Among 11 crystals of space group P3m1, the search looks for a mean nearest-neighbour distance of 2.5898 Å, within 0.0200 Å. Each candidate receives its own calculation with r2SCAN+D3(BJ) in the unnamed plane-wave code. The table below gives the known mean atomic mass for all candidates.

| candidate | mean atomic mass (u) |
|---|---|
| GaInSb2 | 107.02 |
| YScAlN3 | 33.81 |
| MoSeS | 68.99 |
| Sc2TeSe | 74.12 |
| Ga2In2AsN3 | 60.75 |
| ZrSn2SeS5 | 63.10 |
| AlAgSe2 | 73.20 |
| Si7SnC8 | 25.71 |
| Mo2TeSe2S | 84.92 |
| WMoTe2Se2 | 115.49 |
| Mo4TeS7 | 61.32 |

The search relies on a trend from earlier results for crystals of space group P3m1: where the mean atomic mass is higher, the mean nearest-neighbour distance is mostly larger as well.

A calculation for Ga2In2AsN3, the first candidate, gives a mean nearest-neighbour distance of 2.0758 Å. That is too low, so the next candidate has a higher mean atomic mass: WMoTe2Se2, with a mean atomic mass of 115.49 u. It gives 2.5977 Å. The search ends here, after two runs, with this crystal as the answer.